We look for a crystal among 11 crystals that contain indium with a volume per atom of 28.8 Å³, to within 0.6 Å³. Each run covers one candidate, with LDA in GPAW. Each candidate's mean atomic mass is known beforehand:

| candidate | structure | mean atomic mass (u) |
|---|---|---|
| In2Sn | antifluorite | 116 |
| Zn2In2S5 | P-3m1 | 58 |
| In4As3P | P-43m | 89 |
| Ga3InAs4 | P-4m2 | 78 |
| MnInPd2 | Heusler | 96 |
| AlGa2InSbAs3 | Cm | 78 |
| Al2InSb2As | Imm2 | 81 |
| InAsO4 | I4_1/a | 42 |
| AlGa2InP4 | P-4m2 | 51 |
| AlGaIn2Sb4 | Pmm2 | 102 |
| In2CdTe4 | I-4 | 122 |

Among crystals that contain indium, a higher mean atomic mass has mostly gone with a larger volume per atom in earlier results, and the choice follows this.

The first calculation, for Zn2In2S5, gives 18.5 Å³.

Below target. The next candidate, MnInPd2, has a higher mean atomic mass of 96 u and gives 15.1 Å³.

MnInPd2 breaks the rule of thumb, moving the result away from the target. So mean atomic mass is not all that counts, and the search goes on. Since the value is too low, we pick In2CdTe4, whose mean atomic mass is higher at 122 u. The result is 32.9 Å³.

Linear estimate from the last two results: mean atomic mass about 116 u. Nearest remaining: In2Sn, with 116 u, giving 28.7 Å³.

This crystal is therefore the one looked for. Search complete after four runs.